Which of the crystals that contain zinc has the wanted density

Calculations in SIESTA 5.4.2 with vdW-DF-cx give the density of one candidate at a time. The search covers 11 crystals that contain zinc. The target is 5.25 g/cm³, within 0.10 g/cm³.

Each candidate comes with a known mean atomic mass:

\begin{tabular}{lrr}
\hline
candidate & structure & mean atomic mass (u) \\
\hline
ZnPb2Te3 & P-3m1 & 143.8 \\
Mg2Zn5O7 & R3m & 34.8 \\
Zn4TeSe3 & P-43m & 78.3 \\
CaZnCu4 & Cmmm & 59.9 \\
Zn2BrN & P3m1 & 56.2 \\
ZnSnTe2 & P4mm & 109.8 \\
Zn5TeSeS3 & C222 & 63.0 \\
CaZnF4 & Cmmm & 30.2 \\
ZnCd3Te2Se2 & Amm2 & 102.0 \\
Zn5Cd2O7 & R3m & 47.4 \\
ZnCu & CsCl type & 64.5 \\
\hline
\end{tabular}

We can use a trend here. Earlier results for crystals that contain zinc show that the density is mostly higher where the mean atomic mass is higher. This points to the next candidate. We start with ZnPb2Te3. The result is 7.81 g/cm³. Above target, so the search turns to a lower mean atomic mass. Zn4TeSe3 has 78.3 u and gives 5.24 g/cm³. That is close enough to 5.25 g/cm³. The search ends after two runs.